Finding the strain along [0001] under uniaxial stress at which Mg2ZnO3 (P-3m1) reaches a given density

Mg2ZnO3 (P-3m1): which strain along [0001] under uniaxial stress gives a density of 4.74 g/cm³, to within 0.01 g/cm³? Calculations with SevenNet-l3i5+D3(BJ) in SevenNet should answer this. We are restricted to -3.6, -2.4, -1.2 and 0 %. Any other setting cannot be run.

Run 1, at -2.4 %, gives 4.77 g/cm³.

The result is too high, and stretching a crystal usually lowers its density. Moved to 0 % accordingly, which gives 4.71 g/cm³.

A straight line through the last two runs reaches the target at about -1.2 %. Nearest available setting is -1.2 %, which gives 4.74 g/cm³.

This is close enough to 4.74 g/cm³, so the search ends here, after three runs.